In this exercise we look for the pressure at which LiGaTe2 (I-42d) has a band gap of 1.579 eV, within 0.005 eV. The calculations are done with PBEsol in ABINIT 10.8.3. Only the settings 0, 0.5, 1 and 2 GPa are open to calculation, so the search proceeds over this list alone.

A first calculation at 0 GPa yields 1.670 eV. With the first setting taken from one end of the range, the value it gives is too high, and so the search can only continue in one direction. Moving on to 0.5 GPa, we obtain 1.646 eV. From a linear estimate through the last two runs, the target should lie near 1.90 GPa. The closest setting on offer is 2 GPa, which gives 1.576 eV. That is close enough to 1.579 eV to meet the tolerance, and the search is therefore finished.

The runs discussed so far are gathered here, listed in the order in which they were performed.

| pressure (GPa) | band gap (eV) |
|---|---|
| 0 | 1.670 |
| 0.5 | 1.646 |
| 2 | 1.576 |